# Picking one of the crystals that contain zinc by its formation energy

Question: which of these 12 crystals that contain zinc reaches a formation energy of −0.689 eV/atom, within 0.030 eV/atom? We answer it with r2SCAN in the unnamed code, one candidate per run. Earlier calculations give the mean nearest-neighbour distance of each candidate. The table lists them.

\begin{tabular}{lrr}
\hline
candidate & structure & mean nearest-neighbour distance (Å) \\
\hline
MgZn2CdTe4 & P-4m2 & 2.702 \\
Mg5Zn2Al & Amm2 & 2.925 \\
Mg2ZnCdSe4 & Pm & 2.525 \\
Zn4Cd8Te4Se5S3 & P1 & 2.537 \\
Zn3CdTe4 & Pmm2 & 2.672 \\
Zn2In2Se3S & P4/mmm & 2.765 \\
NaZn2AlTe4 & I-42m & 2.680 \\
Mg2Zn3SeS4 & I-4m2 & 2.388 \\
MgZn4S5 & I-4m2 & 2.349 \\
Zn4GaNi5 & P4/m & 2.458 \\
ZnS & R3m & 2.333 \\
ZnCu2GeSe4 & I-42m & 2.406 \\
\hline
\end{tabular}

For crystals that contain zinc, earlier results show that a larger mean nearest-neighbour distance mostly goes with a higher formation energy. We use this to pick the next candidate. The first candidate is Mg5Zn2Al. The calculation gives −0.006 eV/atom. This is too high. So we pick a crystal with a smaller mean nearest-neighbour distance: Mg2ZnCdSe4, with 2.525 Å. It gives −1.124 eV/atom. A straight line through the last two results reaches the target at a mean nearest-neighbour distance of about 2.681 Å. The nearest remaining candidate is NaZn2AlTe4, with 2.680 Å. We get −0.650 eV/atom. A linear estimate from the last two results gives a mean nearest-neighbour distance of about 2.667 Å. Among the crystals left, Zn3CdTe4 is nearest, at 2.672 Å. It gives −0.557 eV/atom. Against the rule of thumb, Zn3CdTe4 moves us away from the target. The mean nearest-neighbour distance is clearly not all that counts. The search continues. Since the value is too high, the next choice is Zn4Cd8Te4Se5S3, whose mean nearest-neighbour distance of 2.537 Å is smaller. It yields −0.701 eV/atom. This matches the target of −0.689 eV/atom. The search ends here.